# Setting the mean nearest-neighbour distance of InBiPBr (single layer) by varying the biaxial strain in its plane

We seek the biaxial strain in its plane at which InBiPBr (single layer) has a mean nearest-neighbour distance of 2.8081 Å. A deviation of 0.0020 Å is accepted. The mean nearest-neighbour distance is calculated with LDA, using CP2K. Only the settings 0, +1, +2 and +4 % can be computed. Values between them are not available.

At 0 %, the starting point, the value is 2.7901 Å. So far the result is too low. It is known that stretching a crystal usually moves its atoms apart. The search therefore moves to +2 %. The value there is 2.8070 Å. This is within the tolerance. No further run is needed.